For Hg5Te4S (Imm2), the share of Hg replaced by Cd giving a density of 5.94 g/cm³ within 0.09 g/cm³ is located with PBEsol calculations in VASP 6.6.1. Runs are restricted to 0, 20, 60, 80 and 100 %, and no other settings can be used.

The first run, at 20 %, gives 7.44 g/cm³. Too high. A second run at 0 % is needed to establish the direction and gives 7.87 g/cm³. The last step went the wrong way, so 60 %, on the other side, is tried next. It gives 6.58 g/cm³. Since the target has not yet been reached in this direction, 100 % is taken next, with the result 5.71 g/cm³. A run at 80 %, between 60 % and 100 % where the target lies, yields 6.14 g/cm³. The target of 5.94 g/cm³ is bracketed by the adjacent settings 80 % and 100 %, neither of which is close enough. The best available result is therefore 6.14 g/cm³, from 80 %. A straight line between the two results reaches 5.94 g/cm³ at approximately 89 %.